Among 12 crystals of space group C222, we look for one with a bulk modulus of 173 GPa within 6 GPa. The bulk modulus is calculated for one candidate at a time with PET-OMat-S in UPET.

Earlier calculations provide the mean nearest-neighbour distance for every candidate. The following table collects these values.

| candidate | mean nearest-neighbour distance (Å) |
|---|---|
| HfVMo2O8 | 1.993 |
| NbMo2Ge6 | 2.647 |
| Hf3TaSi8 | 2.605 |
| Zn3Te2Se | 2.625 |
| V2Zn5In | 2.733 |
| TaW2Si6 | 2.557 |
| Hf3VSi8 | 2.577 |
| NbW2Si6 | 2.562 |
| ZnFeSn8 | 2.714 |
| Ta2WSi6 | 2.564 |
| Nb2VSi6 | 2.540 |
| Hf3NbSi8 | 2.604 |

The choice of candidates is guided by earlier results for crystals of space group C222. In these, the bulk modulus is mostly lower when the mean nearest-neighbour distance is larger.

For V2Zn5In, the first candidate, the bulk modulus is 73 GPa. The value lies below the target. The next choice is Nb2VSi6, with a smaller mean nearest-neighbour distance of 2.540 Å. It gives 171 GPa. The crystal therefore meets the target. No further candidates were examined.